The aim is to find the pressure for which NbIrRu2O8 (Imm2) has a density of 8.05 g/cm³, with a tolerance of 0.01 g/cm³. Each run is a calculation with PBEsol in the unnamed code. Results can be looked up for the settings 0, 2.5, 5 and 10 GPa, but not for any intermediate setting.

The first run, at 0 GPa, gives 7.91 g/cm³. The value so far is too low. Since pressure raises the density, the next run moves to 5 GPa, which gives 8.05 g/cm³. The target is reached at 5 GPa, where the value is 8.05 g/cm³. That took two runs altogether.